## The strain along [001] under uniaxial stress at which NiSe (P4_2/mmc) attains a given mean nearest-neighbour distance

The strain along [001] under uniaxial stress is sought at which NiSe (P4_2/mmc) has a mean nearest-neighbour distance of 2.3028 Å, within 0.0010 Å, using calculations with r2SCAN in the unnamed plane-wave code. No settings other than -3, -1.5, 0, +1.5 and +3 % were accessible to the calculations.

The search starts at -1.5 %, which gives 2.3078 Å. The result is too high, and because stretching a crystal usually moves its atoms apart, the search moves to -3 %, where the value is 2.3028 Å. This falls within the tolerance, which concludes the search.